Finding a crystal with a wanted minimum direct gap among crystals that contain zinc

This search goes through 12 crystals that contain zinc to find one with a minimum direct gap of 2.05 eV, within 0.06 eV. The minimum direct gap is calculated with LDA in SIESTA, one candidate at a time. These calculations start from structures that had already been relaxed with PBEsol. Before starting, here is the mean atomic mass of each candidate, which is already known.

```
candidate,structure,mean atomic mass (u)
Zn4CdS5,R3m,53.4
Zn6TeSe4S,P3m1,72.3
TiZnO3,R-3,32.2
ZnGeO3,C2/m,37.2
ZnHgS2,P3m1,82.5
ZnBeGeSnP4,I-4,48.7
ZnCd2HgS4,Cm,77.4
MgZn3Te2Se2,P3m1,79.2
MgZn2Se2S,Cmc2_1,57.5
Zn3BeSeS3,R3m,47.5
ZnPb4Te4Se,R3m,148.4
ZnAl2Te4,I-4,90.0
```

What do earlier results for crystals that contain zinc tell us? Mostly, a higher mean atomic mass goes together with a smaller minimum direct gap, and we will let this guide the choice.

We begin with TiZnO3. Its calculated minimum direct gap is 3.08 eV. That is too high, so next is a crystal with a higher mean atomic mass: Zn6TeSe4S, at 72.3 u. It gives 0.45 eV. Next, we draw a straight line through the last two results. It meets the target near a mean atomic mass of 47.9 u, so we take Zn3BeSeS3, the closest remaining candidate at 47.5 u, and get 2.05 eV. Here we have found the crystal we wanted, after three runs.